This search looks among 14 crystals that contain lanthanum for a maximum zone-centre phonon frequency without LO shift of 133.94 cm⁻¹ within 20.00 cm⁻¹. Candidates are taken one by one, and each is calculated with PBEsol in the unnamed plane-wave code. From earlier calculations we already know the bulk modulus of every candidate, as the following table shows.

| candidate | structure | bulk modulus (GPa) |
|---|---|---|
| La2ZrPbO6 | R-3 | 94.4 |
| LaMg2TaO6 | C2/m | 134.2 |
| La2CdCu | P4/mmm | 53.7 |
| La2BiTe | I4_1/amd | 57.4 |
| La2SeNF | C2/m | 63.1 |
| La2MgHfO6 | R3 | 113.1 |
| LaAuPb | P6_3mc | 71.4 |
| La2Mn2O7 | Fd-3m | 188.5 |
| La2Al3In | Pmm2 | 65.0 |
| LaSe | rock salt | 77.7 |
| LaPd2Si3 | P6/mmm | 132.8 |
| La2CdSiO6 | R-3 | 160.2 |
| LaSc2S4I | P4/mmm | 54.2 |
| La2CuAu | P4/mmm | 64.4 |

We can use a trend from earlier results for crystals that contain lanthanum: those with a higher bulk modulus mostly show a higher maximum zone-centre phonon frequency without LO shift. We start with La2CuAu, which gives 108.17 cm⁻¹. Because the last result is too low, the next choice is LaAuPb, a crystal with a higher bulk modulus (71.4 GPa). It gives 136.42 cm⁻¹. The result is within the tolerance, so this is the crystal we were looking for.